### How we set the electron affinity of HgSe (zinc blende) by changing the thickness of a film with (110) faces

We used VASP with HSE06 to work out which thickness of a film with (110) faces gave HgSe (zinc blende) an electron affinity of 3.96 eV, allowing 0.04 eV either way. The structures we used had already been relaxed with r2SCAN, a different method from the one used here. Only the settings 4.3, 6.5, 8.7 and 10.9 Å are admissible for the calculations.

We opened with a run at 10.9 Å. It returned 4.76 eV. That first run, at the outermost setting, gave a value that was too high. Nothing lay past it, so we went the other way to 6.5 Å, and the result was 4.37 eV. We were moving the right way without getting there yet, so we pushed on to 4.3 Å and got 3.93 eV. This was close enough to 3.96 eV, so no further runs were needed.